**Strain along [010] under uniaxial stress as a route to a target transverse strain in Ge4Se3S (Pm)**

Calculations with rev-vdW-DF2 in VASP are used to find the strain along [010] under uniaxial stress at which Ge4Se3S (Pm) has a transverse strain of −0.873 %. A deviation of up to 0.090 % is accepted. The search is limited to the settings -2, -1, +1 and +2 %, since runs are possible there and nowhere else.

A first run at −1 % gives 0.465 %. So far the result is too high. It is known that a crystal that is stretched in one direction usually shrinks across it. This points to +1 % as the next setting, which gives −0.420 %.

A linear estimate from the last two runs points to about +2.0 %. The closest setting on offer is +2 %. It gives −0.874 %. That lies within the tolerance around the target of −0.873 %. The search stops here.